Calculations with PET-OMAD-S, carried out in UPET, are used to find the share of N replaced by P that brings the distance to the site's neighbours of HfTi3N4 (Pmmm) to 2.348 Å, within 0.010 Å. Of all possible settings, only 0, 6.25, 12.5 and 25 % are covered by calculations.

A first calculation at 0 % returns 2.187 Å. Too low a value at the very first setting, which lies at one end of the range, leaves settings on one side only. Of these, 12.5 % is tried next and gives 2.378 Å.

With the target bracketed by 0 % and 12.5 %, a run at 6.25 % follows and yields 2.345 Å. That result meets the target of 2.348 Å within the tolerance, so no further runs are needed.